Finding the pressure that gives KZnF3 (cubic perovskite) a desired mean nearest-neighbour distance

For KZnF3 (cubic perovskite), the pressure is sought at which its mean nearest-neighbour distance comes to 2.1832 Å, within 0.0050 Å, by means of PBEsol calculations performed with VASP 6.6.1. Calculations are available only at 0, 3, 6 and 12 GPa, so the answer can be given only in terms of these settings.

At 0 GPa, the initial run produces 2.1972 Å. The present value is too high. Given that pressure usually brings the atoms closer together, the appropriate step is towards 3 GPa, and the run at that setting returned 2.1723 Å. The search ends without a setting that meets the tolerance. The target of 2.1832 Å lies between the results at the neighbouring settings 0 GPa and 3 GPa, yet neither comes close enough, the nearer being 3 GPa with 2.1723 Å. A straight line between the two results would reach the target at about 1.7 GPa.